Search among 13 crystals that contain nitrogen for one with an effective hole mass of 0.41 mₑ, with a tolerance of 0.05 mₑ. The effective hole mass of each candidate is calculated in turn, with LAK in VASP. From earlier runs, the minimum direct gap of each candidate is as follows.

| candidate | structure | minimum direct gap (eV) |
|---|---|---|
| ScGaIn4N6 | P3 | 1.4 |
| InBN2 | P3m1 | 1.3 |
| In3BN4 | R-3m | 0.9 |
| AlBAsN | R3m | 1.4 |
| Al2BN3 | P3m1 | 5.2 |
| Sc4InN5 | I4/m | 2.0 |
| GaInN2 | P-4m2 | 0.8 |
| Y3Al2InN6 | P31m | 1.9 |
| YGaN2 | R-3m | 2.5 |
| ScAlIn2N4 | Cm | 2.0 |
| AlN | wurtzite | 5.4 |
| B2PN | P-4m2 | 1.1 |
| YSc2N3 | I4/mmm | 0.9 |

Previous data on crystals that contain nitrogen link a larger minimum direct gap to a larger effective hole mass in most cases, and that steers which candidate comes next.

1. For ScGaIn4N6, the first candidate, the calculated effective hole mass is 0.55 mₑ.
2. With the value too high, B2PN comes next for its smaller minimum direct gap of 1.1 eV, and it gives 0.29 mₑ.
3. A linear estimate from the last two results places the target near a minimum direct gap of 1.2 eV. The closest remaining candidate is InBN2 (1.3 eV), which gives 0.41 mₑ.

That matches the target within tolerance, and the search ends with this crystal.